Our goal is a crystal with a minimum direct gap of 0.47 eV, within 0.09 eV, chosen from 8 crystals with the wurtzite structure. The calculations use PBE+rVV10L in VASP, and we run them for one candidate at a time.

We already know the mean atomic mass of every candidate. It is shown in the table below.

| candidate | mean atomic mass (u) |
|---|---|
| BP | 20.9 |
| CdTe | 120.0 |
| SiC | 20.0 |
| CdSe | 95.7 |
| InP | 72.9 |
| GaN | 41.9 |
| CdS | 72.2 |
| SnC | 65.4 |

When we choose among the candidates, a pattern from earlier results helps. In crystals with the wurtzite structure, those with a higher mean atomic mass mostly have a smaller minimum direct gap.

Our first choice is SnC, and the calculation gives 0.80 eV. The result is above the target. Moving to a higher mean atomic mass leads to CdS, whose mean atomic mass is 72.2 u. The calculation gives 1.07 eV. The result for CdS does not follow the rule of thumb and moves away from the target. So we should not rely on the mean atomic mass alone. The search continues. Since the value exceeds the target, the next candidate should have a higher mean atomic mass. The calculation for CdSe, whose mean atomic mass is 95.7 u, gives 0.51 eV. That is within the tolerance, which means we have found the crystal we wanted.